## Biaxial strain in the (110) plane as a control on the band gap of CdSe (zinc blende)

The task: find the biaxial strain in the (110) plane at which CdSe (zinc blende) has a band gap of 0.959 eV, within 0.010 eV. We calculate with r2SCAN in VASP. We treat the settings as a discrete list: 0, +0.8, +1.6 and +2.4 %. A run at any value outside this list is not possible.

The first run, at 0 %, gives 1.024 eV.

Our first choice is the setting at one end of the range, and the result is too high. Only one side is left to search. We continue with +1.6 %, which gives 0.892 eV.

The last two runs, joined by a straight line, put the target at about +0.79 %. We take +0.8 % as the nearest setting and find 0.960 eV.

With this value inside the tolerance, the search is complete after three runs.